Screening crystals with the spinel structure by their minimum direct gap

This section shows how to search a set of 12 crystals with the spinel structure for a minimum direct gap of 0.938 eV, within 0.070 eV. The minimum direct gap of each candidate is calculated in turn with LDA in GPAW. The geometry of each crystal was fixed in advance by a relaxation with PBEsol.

The table below gives the mean atomic mass of each candidate, which is known in advance.

| candidate | mean atomic mass (u) |
|---|---|
| MgAl2O4 | 20.3 |
| Y2MgSe4 | 74.0 |
| In2HgS4 | 79.8 |
| Y2CdSe4 | 86.6 |
| ZnAl2S4 | 35.4 |
| ZnIn2S4 | 60.5 |
| MgIr2O4 | 67.5 |
| Al2HgS4 | 54.7 |
| ZnCo2S4 | 44.5 |
| MgSc2S4 | 34.6 |
| CaY2Se4 | 76.3 |
| MgRh2O4 | 42.0 |

It helps to know a trend seen in earlier results for crystals with the spinel structure: a higher mean atomic mass usually comes with a smaller minimum direct gap. We rely on this trend when picking candidates.

We begin with ZnIn2S4. Its minimum direct gap comes out as 1.220 eV. Since the value is too high, the next candidate should have a higher mean atomic mass. We take MgIr2O4 (67.5 u) and find 0.969 eV. This is the crystal we were looking for, and the search ends here after two runs.